The question here: at what biaxial strain in the (001) plane does the mean nearest-neighbour distance of TaNbN (Cm) reach 2.1507 Å, within 0.0008 Å? We answer it with MACE-MPA-0 calculations in MACE. Calculations can be done at -1.6, -0.8, 0, +0.8 and +1.6 % and at no other settings.

At -0.8 %, the first result is 2.1521 Å.

The current value is too high. From physics, stretching a crystal usually moves its atoms apart, so the search moves on to -1.6 %. The result is 2.1481 Å. The target of 2.1507 Å lies between the results for -1.6 % and -0.8 %, but neither is within the tolerance. The closest is -0.8 %, with 2.1521 Å. A straight line between the two results would reach the target at about -1.08 %.